Finding a target volume per atom within crystals that contain lanthanum

The question is which of 15 crystals that contain lanthanum reaches a volume per atom of 12.64 Å³, within 0.40 Å³. I compute the candidates one by one with MACE-MPA-0 in MACE. Each candidate's mean atomic mass is known beforehand and appears below.

```
candidate    structure  mean atomic mass (u)
La2ScGaO6       P2_1/c                    49
La2FeBiO6        P-6m2                    64
La2TaNbO8           P2                    57
YbLaAl2O6        P-3m1                    46
La2TiFeSe6       Fm-3m                    86
LaTiBi2O6         P3m1                    70
LaNi2SiSn         I4mm                    81
KLaZr2O6          Amm2                    46
LaYAl2O6           R-3                    38
LaCo2SiGe         I4mm                    71
LaNi2Sn2        I4/mmm                    99
LaGaNi4          P-6m2                    74
KLaTi2O6        P4/mmm                    37
La3ScAl4O12      Im-3m                    38
La2HfN2O2        P-6m2                    74
```

I chose candidates with this in mind: among crystals that contain lanthanum, earlier results show that the volume per atom is mostly larger where the mean atomic mass is higher.

1. I start with LaYAl2O6, whose volume per atom comes out at 10.79 Å³.
2. The last result falls short, so I turn to La2ScGaO6, whose mean atomic mass of 49 u is higher. This gives 12.84 Å³.

This crystal meets the target of 12.64 Å³, which ends the search.